Among 11 films that contain scandium, one was sought with an ionisation energy of 4.34 eV, within 0.07 eV. The LDA calculations, run in CP2K, took one candidate at a time. The structures used here had first been relaxed with PBE.

The table below shows the band gap for every candidate, taken from earlier calculations.

```
candidate,crystal structure,film,band gap (eV)
Sc3Al2N5(010),Immm,8.9 Å,0.62
ScAl3N4(010),Cm,4.8 Å,1.92
YSc2AlN4(11-20),R3m,8.0 Å,1.55
ScGaN2(11-20),P3m1,10.2 Å,1.82
Sc2GeTe3Se(100),Imm2,14.5 Å,0.51
Sc2InN3(10-10),P-3m1,8.4 Å,0.31
ScHO2(010),Pnma,8.1 Å,3.83
Y2Sc2InN5(110),I4/mmm,4.7 Å,0.32
ScN(110),rock salt,6.4 Å,0.88
Sc4Se2SO3(100),C2,4.4 Å,1.58
Sc4InN5(001),I4/m,9.1 Å,1.10
```

Previous calculations on films that contain scandium had shown a tendency for the ionisation energy to be higher when the band gap was larger. That tendency guided which candidate came next.

Sc2InN3(10-10) was calculated first. Its ionisation energy came to 4.12 eV. Since the value was below the target, Sc3Al2N5(010) was tried next, with a larger band gap of 0.62 eV. The result was 4.28 eV. This was the crystal in question, since its value lay within the tolerance of the target.